For Sb8Te9 (R-3m), the strain along [11-20] under uniaxial stress is sought at which a uniaxial stress of 1.0 GPa is obtained, with a tolerance of 0.1 GPa. All runs were carried out with PBE+D3(BJ) in VASP. Runs can be carried out at -2, -1, +1 and +2 % and at no other settings.

The search is started at -1 %, which yields -0.5 GPa. Because more stretching needs more tensile stress, and the current value is too low, the search was moved to +2 %. There, 1.0 GPa was obtained. The target value, 1.0 GPa, is thus reached within the tolerance, and the search was stopped.